Crystals of three elements: selection by formation energy

The aim is to find, among 16 crystals of three elements, one with a formation energy of -1.2761 eV/atom within 0.0700 eV/atom. Candidates are calculated one at a time with r2SCAN in the unnamed code.

The following table lists the mean atomic mass of each candidate, which is already known.

```
candidate,structure,mean atomic mass (u)
PdPtTe4,P2_1/c,135.32
Cd4TeSe3,Pm-3m,101.77
MgZn5O6,P3m1,37.27
Al6Cu5Ag,Pmmm,48.96
Zr2HfN3,P2_1/m,67.16
BaPd2As2,P4/mmm,100.00
Ba2CuS3,P-6,72.40
Al3PN2,P3m1,23.32
AuSnSb,Pmn2_1,145.81
Cd2TeSe,R3m,107.85
RbBF4,Cmcm,28.71
MgAuSn,half-Heusler,113.33
HfTi2N3,P-3m1,52.71
SnSb2O6,R3,50.91
Ti3WSi8,Cm,46.01
Ta2SiGe,Pmmm,115.65
```

Among crystals of three elements, a higher mean atomic mass has in earlier results mostly gone with a higher formation energy. The search makes use of this.

1. The first candidate is BaPd2As2, whose formation energy comes out as -0.8628 eV/atom.
2. As the value is above the target, Zr2HfN3 is tried next, having a lower mean atomic mass (67.16 u). It yields -1.9298 eV/atom.
3. This is too low, so a crystal with a higher mean atomic mass is taken next: Ba2CuS3, whose mean atomic mass is 72.40 u. It gives -1.3187 eV/atom.

This crystal is the one sought, and the search ends here.